## The share of Te replaced by Se at which TeO3 (Pnma) reaches a set volume per atom

At which share of Te replaced by Se does the volume per atom of TeO3 (Pnma) come to 12.45 Å³, within 0.10 Å³? The search answers this with PBE calculations in VASP 6.6.1. Calculations are available only at 0, 25, 50, 75 and 100 %.

Run 1 is at 25 % and gives 11.91 Å³. The target is higher than this. To learn which way to go, a second run is made at 50 %. It yields 11.36 Å³. The last two runs define a straight line. It meets the target at about 0 %. The next run is at 0 %, the nearest available setting, and gives 12.43 Å³. This value is close enough to the target. The search is complete.